For ZnTe (P6_422), the biaxial strain in the (0001) plane is sought that gives a density of 6.29 g/cm³, with a tolerance of 0.01 g/cm³. All runs use PBEsol in Quantum ESPRESSO. The available settings are limited to 0, +0.75, +1.5 and +2.25 %, and each run uses one of these.

Run 1, at 0 %, gives 6.39 g/cm³.

At this stage the result is too high, and stretching a crystal usually lowers its density. Setting +1.5 % is therefore run next. It gives 6.29 g/cm³.

The result agrees with the target of 6.29 g/cm³ to within the tolerance, so the search is complete after two runs.